**Finding a crystal with a chosen volume per atom among crystals that contain arsenic**

We have 11 crystals that contain arsenic and want one with a volume per atom of 19.8 Å³, give or take 0.5 Å³. The volume per atom is calculated with r2SCAN, using VASP 6.6.1, for one crystal at a time.

The mean atomic mass of all candidates is known beforehand and is given in the table.

```json
[
  {"candidate": "AsP (R3m)", "mean atomic mass (u)": 53},
  {"candidate": "Al4SbAs3 (P3m1)", "mean atomic mass (u)": 57},
  {"candidate": "Mg3SbAsP4 (P-43m)", "mean atomic mass (u)": 44},
  {"candidate": "Ga4As2PN (R3m)", "mean atomic mass (u)": 59},
  {"candidate": "ScAsO4 (Cmmm)", "mean atomic mass (u)": 31},
  {"candidate": "Al3GaSb2As2 (P3m1)", "mean atomic mass (u)": 68},
  {"candidate": "Cd4SiGe3As4P4 (P1)", "mean atomic mass (u)": 70},
  {"candidate": "In3AsP2 (Cc)", "mean atomic mass (u)": 80},
  {"candidate": "Mg3Sb2As2P2 (P-42m)", "mean atomic mass (u)": 59},
  {"candidate": "Al5Ga3Sb2As6 (Cm)", "mean atomic mass (u)": 65},
  {"candidate": "AgAsO3 (R3m)", "mean atomic mass (u)": 46}
]
```

We can use what is known about crystals that contain arsenic. In earlier results, those with a higher mean atomic mass mostly had a larger volume per atom, and we choose the next candidate accordingly.

We begin with Al5Ga3Sb2As6, which gives 24.3 Å³.

Since we are above the target, we move to a lower mean atomic mass. The candidate is AsP (53 u), and it gives 19.7 Å³.

That is within the tolerance, so this crystal is the one we wanted.